### Searching crystals with the fluorite structure for a wanted value of mean nearest-neighbour distance

We searched among 11 crystals with the fluorite structure for one with a mean nearest-neighbour distance of 1.97 Å, within 0.04 Å, calculating the mean nearest-neighbour distance of one candidate at a time with PBE in GPAW. We already had the mean atomic mass for all candidates, as shown in the table.

| candidate | mean atomic mass (u) |
|---|---|
| SiGe2 | 57.78 |
| PtO2 | 75.69 |
| SiO2 | 20.03 |
| VO2 | 27.65 |
| FeSi2 | 37.34 |
| CdH2 | 38.14 |
| MgO2 | 18.77 |
| NiPt2 | 149.62 |
| CaCl2 | 36.99 |
| SiPb2 | 147.49 |
| VH2 | 17.65 |

Earlier data on crystals with the fluorite structure showed a higher mean atomic mass mostly paired with a larger mean nearest-neighbour distance. The next candidate was chosen with this in mind.

The first candidate was FeSi2, whose mean nearest-neighbour distance came out as 2.34 Å. The last value exceeded the target, so VH2, with its lower mean atomic mass of 17.65 u, was calculated next, giving 1.83 Å. Treating the last two results as lying on a straight line suggested a mean atomic mass of about 23.06 u, so SiO2, with 20.03 u, was calculated next, yielding 1.99 Å. This crystal met the target within the tolerance, and the search ended after three runs.